**Screening crystals that contain carbon for a target minimum direct gap**

This entry records a search among 12 crystals that contain carbon for one with a minimum direct gap of 2.472 eV, within 0.200 eV. Candidates are calculated one after another with PBEsol, using GPAW 26.7.0. These calculations start from structures that had already been relaxed with PBE.

Known values of mean atomic mass for the candidates are as follows.

| candidate | mean atomic mass (u) |
|---|---|
| TiSiCO6 (P2) | 20 |
| CdCO3 (R-3c) | 34 |
| PbCO3 (Pnma) | 53 |
| Si5SnC6 (Cm) | 28 |
| Ti3CO8 (P3m1) | 24 |
| HfC (zinc blende) | 95 |
| LuAlCdC2 (P-4m2) | 68 |
| HfSiC2 (R3m) | 58 |
| Rb4AuIrC4 (P-3m1) | 78 |
| CaCO3 (R-3c) | 20 |
| Si2SnCO8 (C2) | 26 |
| Li2CO3 (C2/c) | 12 |

In earlier results for crystals that contain carbon, those with a higher mean atomic mass have mostly had a smaller minimum direct gap. This trend, which holds for crystals that contain carbon, is used to guide the choice.

1. The first calculation, for Si5SnC6, gives a minimum direct gap of 2.220 eV.
2. As the result is too low, the search moves to a lower mean atomic mass, choosing Ti3CO8 (24 u). This gives 2.492 eV.

This crystal is therefore the one that was looked for, and no further candidates need checking.